Using SevenNet and SevenNet-l3i5+D3(BJ), the transverse speed of sound of 10 crystals of space group P-6m2 is calculated one candidate at a time until a value of 3.64 km/s within 0.07 km/s is found. Each candidate is listed below with its known mean atomic mass.

```
candidate  mean atomic mass (u)
KCdCClO3                   35.3
ScBe2N2Cl                  21.1
Sc2AlInO6                  32.8
Ga2InCuO4                  47.7
YSc2AlO6                   30.2
KCdHCO3                    30.4
Be2InN2Cl                  32.7
AlGaIn2O6                  42.2
YBe2N2Cl                   28.4
ScGaIn2O6                  44.0
```

A trend is known from earlier results for crystals of space group P-6m2: a higher mean atomic mass mostly goes with a lower transverse speed of sound. It is applied here to guide the choice. A value of 3.25 km/s is calculated for the first candidate, ScGaIn2O6. With the result too low, AlGaIn2O6 is calculated next, as its mean atomic mass of 42.2 u is lower. The value obtained is 3.55 km/s. As the last value lies below the target, KCdCClO3, with a lower mean atomic mass of 35.3 u, follows. It yields 2.22 km/s. The value obtained for KCdCClO3 moved in the wrong direction, so the mean atomic mass alone does not decide the outcome. Further candidates are calculated. A lower mean atomic mass is sought because the last value is too low. The candidate ScBe2N2Cl (21.1 u) is taken and gives 4.76 km/s. From a straight line through the two most recent points, a mean atomic mass of about 27.4 u is expected to meet the target. Among those left, YBe2N2Cl (28.4 u) is nearest, and its result is 3.59 km/s. The target of 3.64 km/s is met, so this is the crystal that was looked for.